Which biaxial strain in the (0001) plane gives K5CuSb2 (R-3m) the wanted in-plane stress

I want to know at which biaxial strain in the (0001) plane the in-plane stress of K5CuSb2 (R-3m) reaches -1.202 GPa, within 0.100 GPa. I answer this with PBEsol calculations in the unnamed plane-wave code. The available runs cover -2.4, -1.2, +1.2 and +2.4 % and nothing in between.

I start at +2.4 % and get 0.968 GPa. With the value too high, I used what is known from physics: more stretching needs more tensile stress. That pointed me to +1.2 %, and the run gave 0.513 GPa. A straight line through the last two runs reaches the target at about -3.3 %. The nearest setting available is -2.4 %, which gives -1.212 GPa. That is within the tolerance, so I ended the search here after three runs.